The aim here is to find the biaxial strain in the (0001) plane at which the minimum direct gap of Al6P5N (P31m) reaches 1.61 eV, within 0.01 eV. The calculations use PBE in SIESTA. Only the settings -1.2, 0, +1.2 and +2.4 % were available for the calculations.

Starting with +1.2 %, we get 1.49 eV. The result falls short of the target, and one run gives no direction, so the next run is at −1.2 %. It gives 1.61 eV. That is close enough to the target of 1.61 eV, and the search stops after two runs.